## The elastic constant C33 of crystals that contain lutetium: looking for a match

We search 12 crystals that contain lutetium for an elastic constant C33 of 259.6 GPa, allowing 10.0 GPa either way. One candidate at a time, the elastic constant C33 is calculated with PET-OMAD-S in UPET. Here are the values of volume per atom for the candidates, known from earlier calculations.

```
candidate	volume per atom (Å³)
LuMgAlC2 (P-4m2)	14.76
LuYMg6 (P4/mmm)	24.33
LuTlTe2 (R-3m)	31.76
LuVO4 (I4_1/amd)	12.88
Lu2Sc2Si3 (P-6m2)	24.67
Lu2MgC2 (P-3m1)	14.70
LuYGaN3 (P3m1)	12.13
Ba3Lu2S6 (I4/mmm)	28.20
LuBSe3 (R-3c)	23.72
LuPO4 (I4_1/amd)	11.71
LuScPt2Bi2 (R3m)	23.07
Rb3Lu2P3 (R-3m)	38.79
```

Among crystals that contain lutetium, a larger volume per atom usually goes with a lower elastic constant C33, according to earlier results. This helps us decide which candidate to try next.

We begin with Ba3Lu2S6, which gives 75.5 GPa. Too low. The next candidate should have a smaller volume per atom, so we pick LuVO4, with 12.88 Å³, and get 256.8 GPa. So this crystal is the one we were searching for, and we can stop here.